**Finding the strain along [100] under uniaxial stress that gives VPt (Pmma) its wanted Fermi velocity**

For VPt (Pmma), we search for the strain along [100] under uniaxial stress that brings the Fermi velocity to 3.230 ×10⁵ m/s, within 0.005 ×10⁵ m/s. Each run uses LDA in SIESTA 5.4.2. The available runs use 0, +1.2, +2.4 and +3.6 %, and nothing lies in between.

Starting at 0 %, we find 3.279 ×10⁵ m/s. The search starts at the end of the available range, but the value there is too high. As a result, every remaining candidate lies on one side, and +2.4 % comes next. It yields 3.232 ×10⁵ m/s. With this value inside the tolerance, no further run is needed.